## Tuning the mean nearest-neighbour distance of Sr2VIrO6 (I4/m) by biaxial strain in the (110) plane

Calculations with r2SCAN, carried out in VASP 6.6.1, are used to find the biaxial strain in the (110) plane that brings the mean nearest-neighbour distance of Sr2VIrO6 (I4/m) to 2.053 Å, within 0.001 Å. Calculations are available only at the following settings: 0, +1, +2 and +3 %.

Starting at +2 % yields 2.048 Å.
The value so far is too low. Since stretching a crystal usually moves its atoms apart, the next setting is +3 %, on the side this points to. It gives 2.053 Å.
Here the result is close enough to 2.053 Å to fall within the tolerance, which ends the search.